**A crystal with a set minimum direct gap among crystals of three elements**

Which of 8 crystals of three elements has a minimum direct gap of 1.6 eV, within 0.1 eV? The minimum direct gap is calculated for one candidate at a time, with HSE06@PBE in GPAW. Structures come from an earlier relaxation with PBE+D3(BJ). Already available for all candidates: the mean atomic mass.

\begin{tabular}{lr}
\hline
candidate & mean atomic mass (u) \\
\hline
Bi4Se5S (Pm) & 126.3 \\
Hf2SnS6 (C2/m) & 74.2 \\
W2TeS3 (P3m1) & 98.6 \\
MoAsBr (R3m) & 83.6 \\
Li2TeO3 (C2/c) & 31.6 \\
NbAsO4 (Pmn2\_1) & 38.6 \\
ZrHf4Se10 (P-3m1) & 106.3 \\
ZrNCl (Pmmn) & 46.9 \\
\hline
\end{tabular}

Known trend for crystals of three elements: as mean atomic mass rises, minimum direct gap mostly falls. The choice of candidates follows this.

Candidate 1 is Bi4Se5S. The calculated minimum direct gap is 0.7 eV. The value is too low, so the search moves to a lower mean atomic mass. W2TeS3 has 98.6 u, and its result is 1.6 eV. This is the crystal the search was for. The search ends.